Among 12 films with (11-20) faces, I looked for one with an electron affinity of 3.52 eV, within 0.05 eV, calculating the electron affinity with PBE+D3(BJ) in SIESTA for one candidate at a time. Before these calculations, the structures were relaxed with PBEsol.

As a starting point, here are the band gaps of the candidates from earlier calculations.

| candidate | crystal structure | film | band gap (eV) |
|---|---|---|---|
| GaAlAs2(11-20) | P3m1 | 16.0 Å | 1.195 |
| Ga2AsP(11-20) | P3m1 | 5.9 Å | 0.933 |
| CdHg4Te4Se(11-20) | R3m | 6.8 Å | 1.240 |
| GaInSb2(11-20) | P3m1 | 6.7 Å | 0.543 |
| Mg3ZnSe4(11-20) | R-3m | 3.8 Å | 3.043 |
| Al2GaSb3(11-20) | – | 9 Å, Sb at the surface | 0.698 |
| GaN(11-20) | R-3m | 9.4 Å | 0.590 |
| LiAlO2(11-20) | R-3m | 8.4 Å | 3.625 |
| Cd2AsBr(11-20) | P3m1 | 4.4 Å | 2.086 |
| MgZnSeS(11-20) | R3m | 6.0 Å | 2.780 |
| Al2GaIn2As5(11-20) | R3m | 6.2 Å | 0.390 |
| Al5Sb4As(11-20) | R3m | 4.3 Å | 1.535 |

For films with (11-20) faces, earlier results indicate that the electron affinity is mostly smaller where the band gap is larger. The choice of candidates followed this. The first candidate was Cd2AsBr(11-20), for which the electron affinity came out as 3.39 eV. As the value was too low, I moved to Al5Sb4As(11-20), whose band gap of 1.535 eV is smaller. It gave 3.50 eV. That result identifies the crystal I was looking for, and no further candidates were examined.